# Tuning the band gap of LaYAl2O6 (R32) by shear strain between [1-100] and [0001]

The target is a band gap of 4.02 eV for LaYAl2O6 (R32), to within 0.03 eV. The setting varied is shear strain between [1-100] and [0001], and each run uses PBE in VASP 6.6.1. Runs exist for 0, +1.8, +3.6 and +5.4 % only.

At 0 %, the starting point, the result is 4.55 eV. Too high a value at the very first setting, which lies at one end of the range, leaves settings on one side only. Of these, +3.6 % is tried next and gives 4.01 eV. The search is complete after two runs, since the result lies within the tolerance. Interpolation between the runs places an exact 4.02 eV at roughly +3.53 %.